The question for HfTaSe2S2 (single layer) is at which share of Se replaced by Te its mean nearest-neighbour distance reaches 2.601 Å, within 0.004 Å. I am answering it with r2SCAN calculations in VASP. I have set up calculations at 0, 25, 50, 75 and 100 % only. Settings between these values are not possible.

I started at 25 %, which gives 2.547 Å. This is too low. One run does not tell me which direction to go, so I made a second run at 0 %, which gives 2.529 Å. Drawing a straight line through the last two results, I estimate the target at roughly 100 %. I ran the closest available setting, 100 %, and got 2.600 Å. This result lies within the tolerance, and I ended the search at this point.